Search among 13 crystals that contain tungsten for a density of 10.48 g/cm³, within 0.40 g/cm³. Each candidate is calculated separately with MACE-MPA-0, using MACE 0.3.16.

The following table lists the mean atomic mass of the candidates, which is known beforehand.

```
candidate	structure	mean atomic mass (u)
Nb2W3C2N3	P-6m2	80.3
WMoSi2Ge2	P4/mmm	80.2
Ti4W3MoC4N4	P3m1	58.9
TaW7	Cmmm	183.5
TaW3Si8	C2/m	79.8
TiWCN	P3m1	64.4
CrWN	P4/nmm	83.3
IrWO4	P2_1/c	73.3
VWSi3Ge	Amm2	65.3
Ta2W2Mo	Fmm2	165.1
Ti2WGe6	C222	79.5
ReW6Mo	P-4m2	173.2
RuWGe2	Heusler	107.5
```

Within crystals that contain tungsten, earlier results show that candidates with a higher mean atomic mass mostly have a higher density. The next candidate is chosen accordingly. First candidate: ReW6Mo, with 17.88 g/cm³. To lower the result, Nb2W3C2N3 is taken next, with a lower mean atomic mass of 80.3 u. It gives 12.78 g/cm³. The last result is too high, so the next candidate has a lower mean atomic mass: Ti4W3MoC4N4, with 58.9 u. It gives 9.67 g/cm³. Fitting a straight line to the last two results gives a mean atomic mass of roughly 64.5 u. Of those left, TiWCN (64.4 u) is nearest, and its value is 10.60 g/cm³. TiWCN meets the target with 10.60 g/cm³, after four runs.